This search covers 11 crystals that contain oxygen. The goal is an effective electron mass of 0.17 mₑ, within 0.03 mₑ. Each candidate is calculated in turn with PBEsol+D3(BJ) in SIESTA. Before these calculations, all structures had been relaxed with PBE. The following values of the minimum direct gap were calculated earlier. There is one per candidate.

```
candidate,structure,minimum direct gap (eV)
Zn2Al3GaO8,Cm,2.2
MgZn2CdO4,P3m1,0.5
MgBe3O4,Cm,5.3
CsCuH4SO5,Cm,2.7
In2SiGeO7,Cm,2.1
AlGaIn2O6,P-6m2,1.8
Zn3SiO5,P4/nmm,1.8
CsKH4SO5,Cm,4.3
CsAgH4SO5,Cm,3.4
LaClO,P4/nmm,4.0
CaLi4B2O6,Pnnm,4.7
```

The choice of candidate relies on earlier results for crystals that contain oxygen. In those results, the effective electron mass is mostly larger where the minimum direct gap is larger.

The first candidate is LaClO. Its effective electron mass comes out as 0.86 mₑ.

The result is above the target. The next candidate should have a smaller minimum direct gap. That is MgZn2CdO4, at 0.5 eV, which gives 0.16 mₑ.

The result is within the tolerance of the target. This crystal is the answer, found after two runs.